The question is which strain along [100] under uniaxial stress gives AlGaPt10P2 (Pmmm) a density of 16.936 g/cm³, with a tolerance of 0.009 g/cm³. PBEsol calculations in VASP 6.6.1 settle it. The choice is limited to -1.5, 0, +1.5 and +3 %, since calculations are possible at these settings and at no others.

First, +1.5 %: the run gives 16.829 g/cm³.

It is known that stretching a crystal usually lowers its density. Because the current value is too low, the next run used -1.5 % and obtained 16.932 g/cm³.

Since the result is within the tolerance, the search ends.